We are looking for a crystal with a density of states near the Fermi level of 1.160 states/eV per atom, within 0.030 states/eV per atom, among 10 films with (010) faces. The density of states near the Fermi level of each candidate is calculated with r2SCAN in the unnamed plane-wave code, one by one. Previous calculations provide a starting point: the mean nearest-neighbour distance of each candidate, shown here.

\begin{tabular}{lrrr}
\hline
candidate & crystal structure & film & mean nearest-neighbour distance (Å) \\
\hline
TaNb2N3(010) & Amm2 & 4.4 Å & 2.109 \\
Ti2SiC(010) & Pmc2\_1 & 4.7 Å & 2.185 \\
TiVSi4(010) & Amm2 & 8.7 Å & 2.446 \\
PtRu2(010) & Immm & 9.6 Å & 2.613 \\
BaCa5(010) & C2/m & 12.0 Å & 3.959 \\
Ba3IrSeO5(010) & – & 12 Å, Se at the surface & 2.191 \\
WSiGe(010) & Pmmn & 4.0 Å & 2.558 \\
CoNi2IrSi4(010) & – & 12 Å, Ir at the surface & 2.269 \\
HfCoNiSi2(010) & C2/m & 7.4 Å & 2.314 \\
ThReB4(010) & Cmmm & 14.3 Å & 2.027 \\
\hline
\end{tabular}

Among films with (010) faces, a larger mean nearest-neighbour distance has mostly gone together with a higher density of states near the Fermi level in earlier results. That helps decide which candidate to try. The first candidate is HfCoNiSi2(010), with a density of states near the Fermi level of 0.835 states/eV per atom. Since the value falls short, we look for a larger mean nearest-neighbour distance and choose PtRu2(010), with 2.613 Å. Its result is 1.156 states/eV per atom. So this is the crystal we set out to find, and it took two runs to get there.